## A search among point defects in crystals that contain nitrogen for a wanted defect formation energy

The task is to find, among 8 point defects in crystals that contain nitrogen, one whose defect formation energy equals 2.9 eV within 0.1 eV. Calculations with PET-OMat-S in UPET are done one candidate at a time. We begin with known results. Earlier calculations provide the maximum shift of a host atom of each candidate, as listed below.

```
candidate  crystal structure                                                                     defect  max. shift of a host atom (Å)
AlIn2N3                 P3m1                        N vacancy (next to 3 Al and 1 In), cell of 23 atoms                           0.28
TaWMo2N4                P2/m                                               Ta vacancy, cell of 31 atoms                           0.15
SiGe5N8                  I-4                        N vacancy (next to 2 Ge and 1 Si), cell of 27 atoms                           0.16
AlGaInN3                P3m1                                           N interstitial, cell of 37 atoms                           0.60
GaAl3N4                 P3m1  Ga interstitial, +3% biaxial strain in the (0001) plane, cell of 33 atoms                           0.82
AlIn2PN2                  Cm                                 Al vacancy (next to 1 N), cell of 35 atoms                           0.69
Hf2TiCN2                P3m1                                  N vacancy (site 1 of 4), cell of 35 atoms                           0.17
Al2InN3                 P3m1                                  N vacancy (site 3 of 6), cell of 35 atoms                           0.16
```

We draw on earlier results for point defects in crystals that contain nitrogen. In these, a larger maximum shift of a host atom usually comes with a higher defect formation energy. The search is guided accordingly. A first calculation, for the Al vacancy in AlIn2PN2, gives a defect formation energy of 5.2 eV. Too high. We move to a smaller maximum shift of a host atom and select the N vacancy in AlIn2N3, with 0.28 Å. There the value is 2.8 eV. This crystal meets the requirement, and the search ends.